We ask at which biaxial strain in its plane the mean nearest-neighbour distance of Ge2Bi2Se5 (single layer) reaches 2.828 Å, within 0.001 Å, and answer with r2SCAN calculations in VASP. The answer has to come from a fixed set of settings, because runs are possible only at -0.5, 0, +0.5 and +1 %.

Our first setting is +0.5 %. It gives 2.840 Å.

The last value is too high, and stretching a crystal usually moves its atoms apart. So we step to -0.5 %, where the calculation returns 2.828 Å. This is within the tolerance, so the search stops here.